Screening of crystals that contain indium for a given elastic constant C44

We screen 12 crystals that contain indium for an elastic constant C44 of 27 GPa, with a tolerance of 1 GPa. Each calculation uses PBE in the unnamed code and treats a single candidate.

Known values of the formation energy, from earlier calculations, are listed for each candidate in the table.

```
candidate,formation energy (eV/atom)
YGaIn2O6 (P-6m2),-1.993
InAlSb2 (R3m),-0.131
LaInAu (P-62m),-0.767
La4InGe4Sn (P4/m),-0.787
GaInSe3 (P6_3/mmc),-0.376
GaInS3 (R-3),-0.510
Ga2InCuO4 (P-6m2),-1.353
Y2Al5In (I4/mmm),-0.396
AlGaIn2Se6 (R3),-0.524
In2CdO4 (spinel),-1.433
ScZn4InO7 (P6_3/mmc),-1.805
In4P3N (R3m),-0.031
```

Previous results on crystals that contain indium indicate that the elastic constant C44 is mostly lower where the formation energy is higher. The search relies on this trend. The first candidate is Y2Al5In. Its elastic constant C44 comes out as 54 GPa. This exceeds the target. The next candidate has a higher formation energy. We choose In4P3N, with -0.031 eV/atom, which yields 27 GPa. The target, 27 GPa, is thus met by this crystal. In total the search took two runs.